We calculate the volume per atom of TaCo6Mo (P-6m2) with r2SCAN in the unnamed code at several values of the biaxial strain in the (0001) plane until it equals 11.085 Å³ within 0.020 Å³. The calculations can be run at -2.25, -1.5, -0.75 and 0 % and at no other setting.

The first run, at -0.75 %, gives 11.279 Å³. So far the value is too high, and stretching a crystal usually gives it more volume. This points to -1.5 %, giving 11.160 Å³. Drawing a straight line through the last two results gives roughly -1.97 %. The closest setting, -2.25 %, yields 11.043 Å³. Between neighbouring settings -2.25 % and -1.5 % the result passes 11.085 Å³ without coming within the tolerance. Best: -2.25 %, 11.043 Å³. Interpolated estimate: about -1.98 %.